Which crystal should we pick? The candidates are 13 crystals that contain aluminium. The goal is a formation energy of -0.69 eV/atom, within 0.10 eV/atom. We compute the formation energy of each candidate separately, with PW91 in GPAW. We already know the mean nearest-neighbour distance of every candidate from earlier calculations. Here they are.

```
candidate,mean nearest-neighbour distance (Å)
GaAlSb2 (P-4m2),2.688
AlGaIn2Se6 (P-6m2),2.603
Y2ScAlO6 (P4/mmm),2.044
GaAlP2 (P-4m2),2.386
AlGaCu2O4 (P-3m1),1.905
AlIn3As4 (P-43m),2.566
AlCuAg (P3m1),2.634
ScAlIn2O6 (P4/mmm),2.052
SrTiAl2O6 (R32),1.919
AlInO3 (R3c),1.950
AlInCu2O4 (P-3m1),1.923
AlGaSe3 (Cm),2.469
La2ScAlO6 (P4/mmm),2.087
```

In earlier results for crystals that contain aluminium, mean nearest-neighbour distance and formation energy mostly rise together. So we pick candidates by their mean nearest-neighbour distance.

First up: AlGaIn2Se6. We get a formation energy of -0.48 eV/atom.

Too high, so the next pick has a smaller mean nearest-neighbour distance. That is AlGaSe3, at 2.469 Å, and it comes out at -0.64 eV/atom.

That is our crystal. In total we made two runs.